The aim is to find the biaxial strain in the (10-10) plane at which the maximum zone-centre phonon frequency without LO shift of MgTe (wurtzite) reaches 262 cm⁻¹, within 1 cm⁻¹. Calculations with PBE in VASP are used to answer this. Runs can be performed at -3, -1.5, 0, +1.5 and +3 %, and at no settings in between.

The search begins at 0 %, with a result of 255 cm⁻¹. To learn which way the value moves, a second run is made at +3 %, since the result so far is too low. This run gives 247 cm⁻¹. According to a straight line through the previous two runs, the target lies at about -2.6 %. At -3 %, the setting closest to this, the calculation gives 262 cm⁻¹. The value is close enough to the target, and the search ends after three runs.